Searching crystals that contain boron for a target maximum zone-centre phonon frequency without LO shift

Below, 9 crystals that contain boron are examined one at a time until one has a maximum zone-centre phonon frequency without LO shift within 9 cm⁻¹ of 803 cm⁻¹. Each maximum zone-centre phonon frequency without LO shift is calculated with PBE in GPAW. Earlier calculations provide the bulk modulus for all candidates. They are collected here.

\begin{tabular}{lrr}
\hline
candidate & structure & bulk modulus (GPa) \\
\hline
LaB6 & Pm-3m & 175.03 \\
In2BAsP2 & Imm2 & 72.94 \\
Al2BSb2As & P3m1 & 63.58 \\
Ga2BP3 & P3m1 & 93.19 \\
In2BP3 & I-4m2 & 78.90 \\
BP & zinc blende & 162.46 \\
Nb2BP & P6\_3/mmc & 207.86 \\
HfB2 & P6/mmm & 253.33 \\
AlBBiAs & P3m1 & 66.08 \\
\hline
\end{tabular}

In earlier results for crystals that contain boron, the maximum zone-centre phonon frequency without LO shift was mostly higher when the bulk modulus was higher. The next candidate is chosen with this in mind. The first candidate is Al2BSb2As, whose maximum zone-centre phonon frequency without LO shift comes out at 574 cm⁻¹. Since the value falls short of the target, BP was taken next because of its higher bulk modulus of 162.46 GPa. The result is 801 cm⁻¹. This is the crystal we were looking for, and the search ends here.